At which pressure does the mean nearest-neighbour distance of Cs2AgSbI6 (P4/mmm) reach 3.09 Å, within 0.01 Å? We answer this with PET-OMat-S calculations in UPET. The calculations are limited to a fixed set of settings, namely 0, 2, 4 and 6 GPa.

The first run, at 6 GPa, gives 3.04 Å. So far the value is too low. Since pressure usually brings the atoms closer together, the next run moves to the side that this points to, with 2 GPa, and gives 3.15 Å.

From a linear estimate based on the last two runs, the target lies at about 4.2 GPa. Running at 4 GPa, the nearest available setting, yields 3.09 Å. With the result inside the tolerance around the target of 3.09 Å, the search is complete.